How the band gap of FeAs2 (Pnnm) depends on strain along [100] under uniaxial stress: status of the search

The aim of this search is the strain along [100] under uniaxial stress that brings the band gap of FeAs2 (Pnnm) to 0.176 eV within 0.006 eV. All runs use LDA (VWN) in FLEUR MaX-R8.1. For the structures I used geometries previously relaxed with PBEsol. Runs are possible only at -3, -1.5, 0, +1.5 and +3 %, so the answer has to come from these settings.

At 0 % I get 0.230 eV. This is too high. One run does not tell me which direction to go, so I made a second run at +3 %, which gives 0.163 eV. With the target bracketed by 0 % and +3 %, I chose +1.5 % between them. The result is 0.195 eV. The search stops here without success. Between the neighbouring settings +1.5 % and +3 %, the result passes the target of 0.176 eV, but neither of them comes within the tolerance. Of the two, +3 % is closer, giving 0.163 eV. Linear interpolation between their results puts the target at about +2.4 %.